Aim: find the pressure at which TaNb3N4 (R-3m) has a lattice parameter c of 30.6004 Å, within 0.0070 Å, using r2SCAN in the unnamed plane-wave code. Runs are possible only at 0, 1.5, 3 and 4.5 GPa.

A first run at 0 GPa yields 30.6952 Å.

The value so far is too high. Since pressure usually shortens the lattice parameters, the next run uses 3 GPa, which gives 30.6023 Å. This meets the target of 30.6004 Å within tolerance, and no further runs are needed.